Which of 10 crystals of space group Immm has a mean nearest-neighbour distance of 2.234 Å, within 0.040 Å? We calculate the mean nearest-neighbour distance candidate by candidate with PBEsol in Quantum ESPRESSO. The mean atomic mass is already known for every candidate. The table lists it:

| candidate | mean atomic mass (u) |
|---|---|
| Hf4TiC5 | 82.19 |
| Mg6SnTe3S4 | 55.40 |
| PtGe2Te3 | 120.52 |
| YScB4 | 29.52 |
| Cd5Se4S | 91.00 |
| Sc3RuC4 | 35.50 |
| Cd2CuO3 | 56.06 |
| Al2Cu | 39.17 |
| HfSi2GeO8 | 36.27 |
| Ca2ZnF6 | 28.84 |

The choice follows a trend seen in earlier results for crystals of space group Immm. Those with a higher mean atomic mass mostly also have a larger mean nearest-neighbour distance.

The search opens with Mg6SnTe3S4. Its mean nearest-neighbour distance is 2.660 Å.

This is too high, so we take a crystal with a lower mean atomic mass next: Ca2ZnF6, whose mean atomic mass is 28.84 u. It gives 2.222 Å.

That is within the tolerance, so the search has found its crystal.